This search targets a mean nearest-neighbour distance of 2.162 Å (within 0.002 Å) for Ge3C (P-4m2) by varying the thickness of a film with (100) faces. All runs use PET-OMat-S in UPET. I could only run calculations at 5.4, 9.1, 12.7 and 16.3 Å, so the answer is restricted to these settings.

I begin at 9.1 Å, where I find 2.157 Å. This is too low, and a single run does not show which direction to take, so I run a second calculation at 5.4 Å. It gives 2.085 Å. I reverse direction and go to 16.3 Å, because the last step went the wrong way. It gives 2.166 Å. Because the target falls between the values at 9.1 Å and 16.3 Å, the next run is at 12.7 Å. The result is 2.162 Å. This matches the target of 2.162 Å within the tolerance, so I stopped the search after four runs.